We have been determining, by calculation with PBEsol in VASP 6.6.1, which biaxial strain in its plane gives MoTeSe (single layer) a mean nearest-neighbour distance of 2.5951 Å to within 0.0020 Å. The set of settings we were able to run comprises 0, +1.2, +2.4 and +4.8 % and nothing else.

The first run, at 0 %, gave 2.5862 Å. The value obtained so far was too low, and since stretching a crystal usually moves its atoms apart, the search moved to +1.2 %, which gave 2.5943 Å. That is close enough to the target of 2.5951 Å, and no further runs were needed.